Search over biaxial strain in the (001) plane for a set minimum direct gap in SrTe (rock salt)

Calculations with r2SCAN, run in VASP 6.6.1, are used to find the biaxial strain in the (001) plane at which SrTe (rock salt) has a minimum direct gap of 2.900 eV to within 0.003 eV. The available settings are limited to -1.6, -0.8, 0, +0.8 and +1.6 %.

The first run, at 0 %, gives 2.892 eV. As the value is too low and the direction is not yet known, the next run is at -1.6 %. It yields 2.802 eV. The last step increased the distance from the target. A run at +1.6 %, on the other side, gives 2.907 eV. With the target bracketed by 0 % and +1.6 %, the next run is at +0.8 %, which gives 2.900 eV. That meets the target of 2.900 eV within the tolerance, and the search stops after four runs.